Screening of crystals that contain molybdenum for a target formation energy

We searched 15 crystals that contain molybdenum for a crystal whose formation energy equals -0.826 eV/atom to within 0.040 eV/atom, calculating one candidate at a time with rev-vdW-DF2 in VASP.

Earlier calculations had given the volume per atom of every candidate. These values are collected in the following table.

```
candidate,structure,volume per atom (Å³)
MoSeS,R3m,19.069
WMo2Te6,P3m1,25.578
WMoTe4,P3m1,25.404
W3MoTe3SeS4,Pm,21.137
ZrMo2SnS8,P2,20.162
TiMo3Se8,P-6m2,20.792
W3MoTeSe3S4,Pm,19.819
CrMoTe4,P-6m2,25.405
ReW2MoTe8,Pmm2,25.409
W2MoSi6,C222,13.541
Mo3Se4O5,Amm2,21.107
TiMoTe2Se2,P-6m2,23.403
NbMoSeS3,P3m1,19.144
WMoTe4,P-3m1,25.421
TaMo3Te6S2,P-6m2,23.644
```

For crystals that contain molybdenum, previous results indicated that a larger volume per atom was mostly accompanied by a higher formation energy. This trend was used to choose the next candidate.

Starting with WMoTe4 (P3m1), we obtained -0.155 eV/atom. As the last result was too high, the search moved to a smaller volume per atom and took MoSeS (19.069 Å³), giving -0.854 eV/atom. This matched the target of -0.826 eV/atom within the tolerance, so this crystal was the one being looked for.